The search covers 13 films that contain titanium. The goal is a work function of 2.20 eV within 0.07 eV, calculated for each candidate in turn with PBEsol in SIESTA 5.4.2.

Earlier calculations give the mean nearest-neighbour distance for every candidate. We collect these values in the following table.

| candidate | crystal structure | film | mean nearest-neighbour distance (Å) |
|---|---|---|---|
| TiN(110) | rock salt | 7.5 Å | 2.0197 |
| TiMoN(110) | I4_1md | 7.4 Å | 1.9821 |
| TiNiSi2(001) | – | 10 Å, Ti at the surface | 2.3542 |
| Ti2AlRu2Si(001) | – | 7 Å, Al at the surface | 2.4455 |
| Ti2CuRu(110) | P4/mmm | 8.6 Å | 2.5593 |
| TiCu(11-20) | – | 8 Å, Ti at the surface | 2.4312 |
| Ti3CN2(001) | I4/mmm | 12.7 Å | 2.0838 |
| LiTiO2(110) | P4/mmm | 4.2 Å | 1.9753 |
| Ti3Al2Ga(001) | – | 14 Å, Al at the surface | 2.7504 |
| ZrTiN2(110) | P4/mmm | 11.1 Å | 2.1521 |
| TiRuSi(001) | – | 7 Å, Si at the surface | 2.4142 |
| Ti2NbCu3(11-20) | – | 8 Å, Nb at the surface | 2.4703 |
| Ti2Ru2SiC(001) | – | 7 Å, C at the surface | 2.1817 |

For films that contain titanium, previous calculations show that mean nearest-neighbour distance and work function mostly rise together. A larger mean nearest-neighbour distance thus points to a larger work function, and we choose accordingly.

The first candidate is TiCu(11-20), and its work function comes out as 2.66 eV.

Too high, so you choose Ti2Ru2SiC(001), whose mean nearest-neighbour distance is smaller at 2.1817 Å. The calculation gives 2.72 eV.

The result for Ti2Ru2SiC(001) moves away from the target, against the rule of thumb, so the mean nearest-neighbour distance is not all that counts. The search continues. To bring the value down, you take LiTiO2(110), with a smaller mean nearest-neighbour distance (1.9753 Å), and obtain 2.16 eV.

That matches the target of 2.20 eV, and the search ends after three runs.